### How biaxial strain in the (111) plane controls the density of SiC (zinc blende)

Goal of this search: a density of 3.242 g/cm³ for SiC (zinc blende), with a tolerance of 0.004 g/cm³. The setting varied is biaxial strain in the (111) plane. Calculations use PBE+D3(BJ) in VASP 6.6.1. Only a limited set of settings is available. It consists of -1.5, -1, -0.5 and 0 %.

Run one is at −0.5 %. It yields 3.269 g/cm³.

Our value is too high. Because stretching a crystal usually lowers its density, the search moves toward 0 %. That run gives 3.240 g/cm³.

Close enough. The target of 3.242 g/cm³ is reached, and the search ends after two runs.